Adjustment of strain along [001] under uniaxial stress for a prescribed volume per atom of CeMg (CsCl type)

For CeMg (CsCl type), the strain along [001] under uniaxial stress is to be found at which the volume per atom equals 27.916 Å³ to within 0.006 Å³. The question is answered by calculations with PW91, using VASP. No settings other than 0, +0.8, +1.6 and +2.4 % were considered in the calculations.

The value obtained in the first run, at +0.8 %, is 27.840 Å³. The next run used +2.4 %, which gave 27.919 Å³. This setting was chosen on the side indicated by physics, since stretching a crystal usually gives it more volume and the preceding value was too low. The deviation from the target is within the tolerance. The search was therefore closed.